Finding a target net spin moment per atom among crystals of space group P4/mmm

Among 12 crystals of space group P4/mmm, which one comes to a net spin moment per atom of 0.40 μB, within 0.07 μB? To find out, WC calculations are run in FLEUR, one crystal at a time. These values rest on structures relaxed earlier with r2SCAN.

For each candidate, the density of states near the Fermi level is already available from earlier work. The table lists them.

| candidate | DOS within 0.2 eV of the Fermi level (states/eV per atom) |
|---|---|
| MnIn2 | 0.776 |
| Mn5Al4Ga | 1.146 |
| Mn4Ga5Ni | 0.494 |
| Mn2CoNi | 0.823 |
| Mn4Al5Co | 0.484 |
| Mn4Al5Ni | 0.520 |
| Mn2CoPt | 0.527 |
| Sr2ZrRuO6 | 0.340 |
| Mn2FeCo | 0.992 |
| Fe3Co2Ni | 1.069 |
| TaFePb2O6 | 0.306 |
| MnAl2 | 0.541 |

The choice is guided by a trend seen earlier for crystals of space group P4/mmm. Those with a higher density of states near the Fermi level mostly show a larger net spin moment per atom. First calculated: Mn2FeCo, giving 1.77 μB. Above the target. Next is Mn4Al5Co, with a density of states near the Fermi level of 0.484 states/eV per atom, which is lower. The calculation gives 0.93 μB. The result is too high. We move to a crystal with a lower density of states near the Fermi level, TaFePb2O6 (0.306 states/eV per atom), which gives 0.39 μB. Since this lies within the tolerance, the search ends with this crystal.